## Finding the strain along [110] under uniaxial stress at which Cu2O (Pn-3m) attains a chosen maximum zone-centre phonon frequency without LO shift

I sought the strain along [110] under uniaxial stress at which the maximum zone-centre phonon frequency without LO shift of Cu2O (Pn-3m) reaches 669.9 cm⁻¹ within 0.5 cm⁻¹, using PBEsol calculations in GPAW. Calculations can be carried out only at the following settings: 0, +1.5, +3 and +4.5 %.

My first run used +4.5 % and gave a value of 670.9 cm⁻¹. Starting from an extreme setting gave a value that was too high. With every remaining setting on one side, +1.5 % was tried next, and the result was 664.5 cm⁻¹. The target lies between the results at +1.5 % and +4.5 %, so I next ran at +3 %, between the two, and obtained 668.3 cm⁻¹. Neither +3 % nor +4.5 % brought the result within the tolerance, although these adjacent settings bracket the target of 669.9 cm⁻¹. The best of the two is +4.5 %, at 670.9 cm⁻¹. By linear interpolation, the target would be met at approximately +3.9 %.